# Which of the crystals of three elements has the wanted longitudinal speed of sound

The search covers 13 crystals of three elements for a longitudinal speed of sound of 4.0 km/s, within 0.2 km/s. Each candidate is run separately with PET-OMat-S in UPET.

From earlier calculations, the candidates have the following volumes per atom:

| candidate | structure | volume per atom (Å³) |
|---|---|---|
| TiAlAg2 | P4/mmm | 16.940 |
| Cu2AgSn | Amm2 | 16.269 |
| Al5B2N7 | R3m | 9.353 |
| LiIn3Pt2 | R3m | 21.851 |
| Ni2SeS | P-6m2 | 14.403 |
| Co2NiPd | P4/mmm | 12.099 |
| ZnFe6Si | R-3m | 11.253 |
| AlCo2Pt | Pmmm | 12.773 |
| Zr2VN3 | P-3m1 | 11.071 |
| SrHfO3 | cubic perovskite | 14.173 |
| LiSbSe2 | Cmme | 23.486 |
| Al2PdGe2 | P-3m1 | 18.363 |
| Ge2SiN4 | Cc | 10.990 |

For crystals of three elements, earlier results suggest that the longitudinal speed of sound is mostly lower where the volume per atom is larger, so the choice follows the volume per atom.

1. Al5B2N7 comes first. Its longitudinal speed of sound is 10.4 km/s.
2. The result is too high. Next comes LiSbSe2, whose volume per atom is larger (23.486 Å³). It gives 4.0 km/s.

This crystal is the one the search was looking for.